Goal: find the thickness of a film with (10-10) faces at which the electron affinity of MgTe (NiAs type) is 4.091 eV, give or take 0.020 eV. The calculations are done with r2SCAN in VASP. Only a fixed set of settings is available for runs, namely 7.2, 10.9, 14.5 and 18.1 Å.

At 18.1 Å, the first calculation gives 4.332 eV. With the first run at one end of the range and its value too high, the remaining choices all lie on one side. Running 10.9 Å gives 4.087 eV. This falls inside the tolerance, so the search is finished.